Calculations with PBEsol in GPAW 26.7.0 are used to find the biaxial strain in the (0001) plane at which YIn2BiO6 (P-3m1) has a minimum direct gap of 2.34 eV, to within 0.01 eV. No settings other than 0, +1.5, +3 and +4.5 % were considered in the runs.

The first calculation, at 0 %, results in 2.22 eV. The first run was made at the extreme setting and gave a value that is too low, so only settings on one side remain. The next run, at +3 %, gives 2.30 eV.

The target is estimated at about +4.5 % by a straight line through the last two points. A run at +4.5 %, the nearest available setting, gives 2.33 eV. The target is thus met within the tolerance after three runs.

The complete sequence of runs is given in the table below.

| strain (%) | minimum direct gap (eV) |
|---|---|
| 0 | 2.22 |
| 3 | 2.30 |
| 4.5 | 2.33 |